I wanted to find which of 9 films with (10-10) faces has a surface energy of 2.10 J/m², within 0.07 J/m², calculating the surface energy for one candidate at a time with SevenNet-0 in SevenNet.

For each candidate, the mean nearest-neighbour distance from earlier calculations is as follows.

```
candidate,crystal structure,film,mean nearest-neighbour distance (Å)
RhPb(10-10),P6/mmm,11.4 Å,2.7719
MoC(10-10),NiAs type,5.0 Å,2.1095
GaP(10-10),wurtzite,10.0 Å,2.3402
CoSn(10-10),P6/mmm,6.0 Å,2.5377
FePd(10-10),R-3m,4.6 Å,2.4789
SiO2(10-10),P3_221,11.4 Å,1.5921
YMgTl(10-10),P-62m,19.4 Å,3.0201
ScHf2C3(10-10),P-3m1,11.3 Å,2.2377
BaMg2(10-10),P6_3/mmc,11.4 Å,3.3390
```

For films with (10-10) faces, earlier results show that a larger mean nearest-neighbour distance mostly goes with a lower surface energy, and I choose the next candidate on that basis.

Starting candidate: CoSn(10-10), result 1.37 J/m².

The result is below the target. Next came MoC(10-10), with a smaller mean nearest-neighbour distance of 2.1095 Å, which gave 2.07 J/m².

This is the crystal the search was meant to find, and no further candidates need checking.